Using PBEsol in VASP, the minimum direct gap is calculated for candidates from a set of 13 crystals of space group Pmn2_1, one after another, until one reaches 2.365 eV within 0.100 eV.

Values of the formation energy for the candidates are known from earlier calculations and are collected below.

<table>
<tr><th>candidate</th><th>formation energy (eV/atom)</th></tr>
<tr><td>LaLu2AlO6</td><td>−3.27</td></tr>
<tr><td>LaY2AlO6</td><td>−3.29</td></tr>
<tr><td>TiSnO4</td><td>−2.44</td></tr>
<tr><td>ScBN2</td><td>−1.34</td></tr>
<tr><td>MgPb2S3</td><td>−0.80</td></tr>
<tr><td>ZrSnO4</td><td>−2.63</td></tr>
<tr><td>ScInO3</td><td>−2.48</td></tr>
<tr><td>HfSnO4</td><td>−2.70</td></tr>
<tr><td>NaAsF4</td><td>−2.24</td></tr>
<tr><td>BaSrCa2Sn2</td><td>−0.72</td></tr>
<tr><td>RuSO</td><td>−0.81</td></tr>
<tr><td>TaAsO4</td><td>−2.06</td></tr>
<tr><td>Zn2SeS</td><td>−0.73</td></tr>
</table>

In earlier results for crystals of space group Pmn2_1, those with a higher formation energy mostly had a smaller minimum direct gap. The search relies on this trend when choosing candidates.

1. The calculation for RuSO, the first candidate, gives 1.354 eV.
2. Since the result is below the target, a crystal with a lower formation energy is chosen next. This is ScBN2, whose formation energy is −1.34 eV/atom, and its result is 0.716 eV.
3. Contrary to the rule of thumb, ScBN2 gives a value further from the target. This shows that the formation energy does not decide the outcome alone, and the search goes on. Because the last result is too low, the search moves to a crystal with a lower formation energy, namely HfSnO4 (−2.70 eV/atom). The result is 2.284 eV.

Since this result is within the tolerance of the target value, the search among the candidates is complete.